Tuning the minimum direct gap of Sr2ZrSnO6 (I4/m) through the biaxial strain in the (001) plane

Our question concerns Sr2ZrSnO6 (I4/m): what biaxial strain in the (001) plane brings its minimum direct gap to 4.688 eV, give or take 0.010 eV? To find out, we run r2SCAN+rVV10 calculations in VASP 6.6.1. The structures entering these calculations come from an earlier relaxation with r2SCAN. Keep in mind that runs are available only at -0.75, 0, +0.75 and +1.5 %, so the answer has to be one of these values.

The first calculation, at 0 %, yields 4.763 eV. The value lies above the target. Since one run does not show the direction, we try -0.75 % next, which gives 4.836 eV. If we draw a straight line through the two most recent results, it meets the target near +0.77 %. We therefore run at +0.75 %, the closest setting we can use, and get 4.689 eV. This meets the target of 4.688 eV within the tolerance, and the search is complete.